# Tuning of SiSnC2 (R3m) toward a target lattice parameter a by means of the share of Si replaced by Ge

The share of Si replaced by Ge at which the lattice parameter a of SiSnC2 (R3m) reaches 3.35 Å, within 0.01 Å, is determined from calculations with PBE in the unnamed code. The set of settings for which runs are possible is limited to 0, 33.3, 66.7 and 100 %.

Starting at 66.7 %, the calculation yields 3.41 Å.

With the value too high and the direction of change not yet known, a second setting, 33.3 %, is tried. This gives 3.38 Å.

The change moved the result towards the target without reaching it, so the setting is advanced further to 0 %. This gives 3.35 Å.

The result therefore agrees with the target of 3.35 Å within the tolerance, so no further runs were made. In total, three runs were required.

A complete list of the runs, arranged in the sequence in which they were carried out, is given in the table below.

```
share replaced (%)	a (Å)
66.7	3.41
33.3	3.38
0	3.35
```